Step by step: matching a target maximum zone-centre phonon frequency without LO shift among crystals that contain germanium

Which of these 12 crystals that contain germanium has a maximum zone-centre phonon frequency without LO shift of 511.11 cm⁻¹, to within 30.00 cm⁻¹? To find out, we calculate the maximum zone-centre phonon frequency without LO shift for one candidate at a time, using AM05 in SIESTA.

The table below lists the volume per atom of each candidate, known from earlier calculations.

```
candidate     structure  volume per atom (Å³)
TaGe        zinc blende                24.081
MgGeN2              R3m                12.266
Si5Ge             I-4m2                20.767
TaGe2Pb            Pmm2                25.461
CdGeN2             R-3m                16.202
KGeI2Br          P4/mmm                37.910
TiPtGe     half-Heusler                17.361
GeO2             rutile                 9.700
Li2GeN2          I4/mmm                15.113
ZrGeO4             Cmmm                11.319
WGeO4              Cmmm                10.493
ZnGeN2              R3m                11.662
```

Among crystals that contain germanium, a larger volume per atom mostly goes together with a lower maximum zone-centre phonon frequency without LO shift, as earlier results show. This gives us a useful hint for choosing the next candidate. We begin the search with MgGeN2. The result is 807.09 cm⁻¹. Since the value exceeds the target, the next candidate should have a larger volume per atom. The calculation for Si5Ge, whose volume per atom is 20.767 Å³, gives 504.22 cm⁻¹. This lies close enough to 511.11 cm⁻¹, so the search ends with this crystal after two runs.